**Biaxial strain in the (110) plane required for a given volume per atom in PbS (rock salt)**

At what biaxial strain in the (110) plane does the volume per atom of PbS (rock salt) come to 26.42 Å³, within 0.03 Å³? Calculations with AM05 in SIESTA answer this. Results are available solely for -0.5, 0, +0.5 and +1 %.

Initially, at +0.5 %, the value is 26.58 Å³. It is known that stretching a crystal usually gives it more volume. As the value obtained so far is too high, 0 % is chosen next and yields 26.41 Å³. The result matches the target of 26.42 Å³ within the tolerance, so the search ends after two runs.